# Finding the thickness of a film with (11-20) faces that gives FeCo (R-3m) a chosen surface energy

Below, the thickness of a film with (11-20) faces is varied for FeCo (R-3m) until its surface energy lies within 0.005 J/m² of 2.274 J/m². The calculations were done in MACE 0.3.16 with MACE-MPA-0. Keep in mind that runs exist for 5.1, 6.4, 7.6 and 8.9 Å only.

At 8.9 Å, the first run gives 2.380 J/m². The first run was made at an extreme setting, and the result was above the target. Only one side of the range is left to try. With 6.4 Å the value is 2.350 J/m². Right direction, not far enough. The next run is at 5.1 Å, which gives 2.274 J/m². That is close enough to the target of 2.274 J/m², and the search ends after three runs.